Searching among crystals that contain carbon for a target elastic constant C33

Which of these 17 crystals that contain carbon has an elastic constant C33 of 230 GPa, within 30 GPa? To answer that, the candidates were calculated one at a time with PBEsol in the unnamed code.

Here is the formation energy of each candidate, taken from earlier calculations:

```
candidate           formation energy (eV/atom)
TiNb2SiC4 (P3m1)                          0.01
CrMo3C2N2 (P-6m2)                        −0.37
HfMoCN (P3m1)                            −0.70
TiZnCo6C2 (P4/mmm)                       −0.21
Hf3TiC4 (P4/mmm)                         −0.95
Hf2Ta3C5 (R-3m)                          −0.85
ZrAlCN (R3m)                             −0.84
Ta2V2CN (P3m1)                           −0.76
Si2SnC (P31m)                             0.32
Ti6AlInC2 (P4/mmm)                       −0.64
Nb3AlC2 (P6_3/mmc)                       −0.64
ZrTa2SiC4 (P3m1)                          0.00
Nb3VCN3 (P3m1)                           −1.04
TaMo2CN2 (P-6m2)                         −0.73
ZrHf2C2N (P-3m1)                         −1.33
TiAl2Mo3C2 (P3m1)                        −0.40
Nb2MoCN2 (P-6m2)                         −0.77
```

Earlier results for crystals that contain carbon show that those with a higher formation energy mostly have a lower elastic constant C33. That gives a sensible way to choose which candidate to try.

The search begins with HfMoCN. Its elastic constant C33 is 769 GPa. That is too high, so the next candidate should have a higher formation energy: Si2SnC, with a formation energy of 0.32 eV/atom. It gives 231 GPa. That is close enough to 230 GPa, so the search stops with this crystal.